**Density of Cu2AgAu3Sn2 (Pm) as a function of biaxial strain in the (001) plane**

Target: a density of 11.73 g/cm³ ± 0.01 g/cm³ for Cu2AgAu3Sn2 (Pm). Setting varied: biaxial strain in the (001) plane. Method: PBE in VASP. Runs are available only at -3, -1.5, 0, +1.5 and +3 %.

The first run, at 0 %, gives 11.80 g/cm³.

The current value is too high, and stretching a crystal usually lowers its density. This points to +1.5 % as the next setting. It gives 11.73 g/cm³. Result: +1.5 %, with 11.73 g/cm³, meets the target of 11.73 g/cm³.